Using GPAW at the HSE06@PBE level, I search 15 films with (10-10) faces for an electron affinity of 3.747 eV, with a tolerance of 0.100 eV, calculating one candidate at a time. For the crystal structures, I relied on a prior relaxation performed with PBEsol.

Earlier calculations give the band gap for each candidate, as summarised below.

| candidate | crystal structure | film | band gap (eV) |
|---|---|---|---|
| Mg2Zn3CdO6(10-10) | P31m | 14.9 Å | 3.1 |
| ZnS(10-10) | P6_3mc | 10.9 Å | 2.1 |
| HgTe(10-10) | P3_121 | 14.3 Å | 0.8 |
| AgCl(10-10) | wurtzite | 3.6 Å | 3.3 |
| Si5S2O8(10-10) | – | 7 Å, S at the surface | 2.6 |
| Ga5InAs6(10-10) | P31m | 6.1 Å | 1.5 |
| CdS(10-10) | wurtzite | 14.3 Å | 2.3 |
| BaNaP(10-10) | P-62m | 6.8 Å | 1.1 |
| GaP(10-10) | wurtzite | 13.3 Å | 2.0 |
| AlSb(10-10) | wurtzite | 7.5 Å | 1.6 |
| CsRbCl2(10-10) | P-3m1 | 16.0 Å | 5.8 |
| LuF3(10-10) | P-3m1 | 6.6 Å | 9.8 |
| KTlCl2(10-10) | P-3m1 | 11.2 Å | 4.6 |
| Zn4Se3S(10-10) | – | 14 Å, S at the surface | 2.8 |
| LiAgCl2(10-10) | R-3m | 5.4 Å | 4.0 |

I guide the selection by a trend seen in earlier results for films with (10-10) faces: a larger band gap mostly comes with a smaller electron affinity.

Ga5InAs6(10-10) is calculated first and gives 4.220 eV.

Too high. A crystal with a larger band gap comes next, namely Si5S2O8(10-10) at 2.6 eV, which gives 4.773 eV.

The value for Si5S2O8(10-10) runs against the expected trend, so I cannot rely on the band gap alone. With the result above the target, I move to KTlCl2(10-10), whose band gap of 4.6 eV is larger. The calculation gives 2.173 eV.

A straight line through the last two results puts the target at a band gap of about 3.4 eV. Of the remaining candidates, AgCl(10-10) (3.3 eV) comes closest and gives 3.337 eV.

Following a straight line through the last two results, the target should lie near a band gap of 2.8 eV. The closest remaining candidate, Zn4Se3S(10-10) at 2.8 eV, gives 3.686 eV.

The value agrees with 3.747 eV within the tolerance, so this crystal is the answer to the search.